We search 8 single layers for a work function of 5.7 eV, with a tolerance of 0.1 eV, calculating one candidate at a time with PBE+rVV10L in VASP.

Earlier calculations have already provided the mean nearest-neighbour distance for all the candidates, which are listed here.

\begin{tabular}{lr}
\hline
candidate & mean nearest-neighbour distance (Å) \\
\hline
TaS2 & 2.479 \\
TaSbSe4 & 2.632 \\
ZrVSe4 & 2.569 \\
TaSe2 & 2.610 \\
Ta2SiTe2 & 2.651 \\
Ta2SiS2 & 2.515 \\
ZrTiMoS6 & 2.452 \\
Ta2SiSe2 & 2.567 \\
\hline
\end{tabular}

Previous work on single layers shows that a larger mean nearest-neighbour distance mostly comes with a smaller work function, which gives us a sensible order in which to try the candidates.

First, Ta2SiS2 is calculated, giving a work function of 5.1 eV. The result is below the target, so we move to a crystal with a smaller mean nearest-neighbour distance. We choose ZrTiMoS6 (2.452 Å), which gives 5.7 eV. This crystal meets the requirement, so no further candidates need to be checked.